# Crystals that contain strontium: screening by elastic constant C12

For 11 crystals that contain strontium, the question is which one has an elastic constant C12 of 104 GPa within 3 GPa. Runs use MACE-MPA-0 with MACE 0.3.16, one crystal at a time.

Earlier calculations provide the volume per atom for all candidates, as shown here.

| candidate | structure | volume per atom (Å³) |
|---|---|---|
| BaSrHf6O12 | R3m | 13.5 |
| SrSn3 | Cu3Au type | 29.0 |
| Sr2LaIrO6 | R-3 | 15.2 |
| BaSrHfTiO6 | P4_2/mmc | 13.6 |
| BaSrHfSnO6 | P4/mmm | 14.4 |
| Sr3SiS | P3m1 | 35.8 |
| SrPdO2 | P4/mmm | 14.7 |
| SrLi3AuSb2 | R3m | 22.4 |
| SrCaTi2O6 | Fm-3m | 12.0 |
| SrNbAl2O6 | P-3m1 | 12.1 |
| Sr4Bi2O | I4/mmm | 32.0 |

Among crystals that contain strontium, a larger volume per atom has mostly gone with a lower elastic constant C12 in earlier results. The choice of the next candidate relies on this, within crystals that contain strontium only.

First candidate: BaSrHfSnO6, giving 78 GPa. Below target, so a smaller volume per atom is needed. SrCaTi2O6, at 12.0 Å³, gives 105 GPa. This crystal is the one sought, and the search ends after two runs.